Setting the band gap of ScGa3In2N6 (Cm) through control of share of Ga replaced by Al

The aim is to find the share of Ga replaced by Al that brings the band gap of ScGa3In2N6 (Cm) to 1.6 eV within 0.1 eV, using rev-vdW-DF2 calculations performed in VASP. The calculations used structures previously relaxed with PBE. The available runs are restricted to the settings 0, 33.3, 66.7 and 100 %.

Starting at 33.3 %, the calculation returns 1.2 eV. As the value is too low and its dependence on the setting is not yet known, the next run is placed at 66.7 %. It gives 1.4 eV. The last step moved in the right direction but not far enough. The next run, at 100 %, goes further and gives 1.7 eV. The value is within the tolerance of the target, so the search stops here, after three runs in total. Interpolation between the runs places exactly 1.6 eV at about 88.9 %.